For MgF2 (rutile), we are looking for the biaxial strain in the (001) plane that gives a minimum direct gap of 7.15 eV within 0.01 eV. Each run is a PBEsol calculation in VASP. We can carry out the calculations at -3.6, -2.4, -1.2 and 0 %, and at no other settings.

We started at 0 % and got 6.92 eV.
A value that is too low from the very end of the range narrows things down to one side. Our next run therefore used −2.4 %, and it returned 7.08 eV.
Drawing a straight line through the last two results puts the target near −3.5 %. We ran the closest available setting, −3.6 %, and got 7.15 eV.
That result falls inside the tolerance, which completes the search.